This search uses PBEsol in VASP 6.6.1 to find out at which biaxial strain in the (001) plane the volume per atom of MgSiAs2 (I-42d) comes to 23.566 Å³, within 0.030 Å³. Runs can be done only at -3, -1.5, 0, +1.5 and +3 %, and at no other settings.

At +1.5 %, the first result is 23.502 Å³.

The value so far is too low. Since stretching a crystal usually gives it more volume, the next run uses +3 %, which gives 23.566 Å³.

This is close enough to 23.566 Å³, and the search ends.